For Co3Ir (P-6m2), I look for the biaxial strain in the (0001) plane at which the strain normal to the plane comes to 0.7 %, within 0.1 %, using PET-OMat-S in UPET 0.3.1. Keep in mind that the setup allows -2, -1, +1 and +2 % and nothing else.

At +2 %, the first run comes out at -1.3 %. So far the value comes out too low. I choose -1 % next because a crystal that is stretched in a plane usually gets thinner across it, and it gives 0.6 %. This lies within the tolerance, so I stop the search.